# A target band gap among crystals of space group P-4m2

Among 8 crystals of space group P-4m2, we look for a band gap of 0.615 eV within 0.030 eV, computing each candidate with PBE+D3 in CP2K. We take the crystal structures as relaxed with PBEsol and do not relax them again. For each candidate we already know the mean atomic mass, given below:

\begin{tabular}{lr}
\hline
candidate & mean atomic mass (u) \\
\hline
SiSn3 & 96.05 \\
AlGa7Bi8 & 136.68 \\
AlGa7P8 & 47.68 \\
AlGa7As8 & 69.65 \\
GaIn3As2N2 & 74.01 \\
GaAlSb2 & 85.06 \\
Al2SbP & 51.67 \\
AlGa7Sb8 & 93.07 \\
\hline
\end{tabular}

Among crystals of space group P-4m2, a higher mean atomic mass has mostly gone together with a smaller band gap in earlier results, and the search makes use of this. For AlGa7Sb8, the first candidate, we obtain a band gap of 0.256 eV. To raise the result, we pick GaIn3As2N2, whose mean atomic mass is lower at 74.01 u. The calculation gives 0.000 eV. The result for GaIn3As2N2 moves away from the target, against the rule of thumb. The mean atomic mass is not all that counts. We continue the search. To raise the result, we pick AlGa7P8, whose mean atomic mass is lower at 47.68 u. The calculation gives 1.565 eV. The last two results define a line that meets the target at a mean atomic mass of roughly 63.66 u. We choose AlGa7As8, with 69.65 u, and get 0.623 eV. This crystal is the one the search looks for, and the search ends after four runs.